Which of 10 point defects in crystals that contain selenium reaches a change in volume per atom of -0.852 %, within 0.100 %? PBE+D3(BJ) calculations in GPAW test one candidate at a time. The table lists the distance to the site's neighbours of each candidate, as known from earlier calculations.

| candidate | crystal structure | defect | mean distance to neighbours (Å) |
|---|---|---|---|
| VMoSe2S2 | P-6m2 | Sc-doped, +2.4% biaxial strain in the (0001) plane, cell of 24 atoms | 2.502 |
| HfSnSe4 | P-3m1 | V-doped, cell of 24 atoms | 2.536 |
| ZrHfSe2S2 | P3m1 | As-doped, +1% biaxial strain in the (0001) plane, cell of 24 atoms | 2.660 |
| HfSnSeS3 | P3m1 | As-doped, cell of 24 atoms | 2.656 |
| Pt4Te4Se3S | P3m1 | 25% As | 2.541 |
| In2SeS | P-6m2 | Sb-doped, cell of 32 atoms | 2.827 |
| TaMoSe3S | P3m1 | 16.7% Cl, +1% biaxial strain in the (0001) plane | 2.545 |
| Mo2Se3S | P3m1 | Re-doped, cell of 24 atoms | 2.515 |
| Mo2TeSe3 | P3m1 | Sb-doped, cell of 24 atoms | 2.779 |
| W3MoSe4S4 | P-6m2 | As-doped, cell of 36 atoms | 2.535 |

Since a larger distance to the site's neighbours has mostly meant a larger change in volume per atom for point defects in crystals that contain selenium in earlier results, the next candidate is picked by its distance to the site's neighbours. Starting with Pt4Te4Se3S with 25% As, the calculated change in volume per atom is -2.955 %. To go up, the next choice is Sb-doped In2SeS, whose distance to the site's neighbours of 2.827 Å is larger. It gives 0.893 %. A straight line through the two latest results reaches the target at a distance to the site's neighbours of about 2.697 Å. Next is As-doped ZrHfSe2S2, the closest left at 2.660 Å, giving -0.696 %. The linear estimate from the last two results is a distance to the site's neighbours of about 2.644 Å. The closest remaining candidate is As-doped HfSnSeS3, at 2.656 Å: -1.089 %. Outcome: none. By the search rule and the results so far, the distance to the site's neighbours should lie between 2.656 Å and 2.660 Å. No remaining candidate has a distance to the site's neighbours in that interval. The nearest value came from As-doped ZrHfSe2S2 (-0.696 %).